The pressure is sought at which TiSnPb2S6 (Amm2) has a volume per atom of 24.42 Å³, within 0.60 Å³, using calculations with PBEsol in Quantum ESPRESSO 7.5. No settings other than 0, 1, 2 and 4 GPa were accessible to the calculations.

A first calculation at 0 GPa gives 27.21 Å³. The result is too high, and because pressure lowers the volume per atom, the search moves to 2 GPa, where the value is 22.84 Å³. By a linear estimate from the last two runs, the target lies at about 1.3 GPa. The nearest setting, 1 GPa, yields 25.83 Å³. Between the neighbouring settings 1 GPa and 2 GPa the value passes through the target of 24.42 Å³, but neither result is within the tolerance. Of the two, 1 GPa comes closest, with 25.83 Å³. Interpolating linearly, the target would be reached near 1.5 GPa.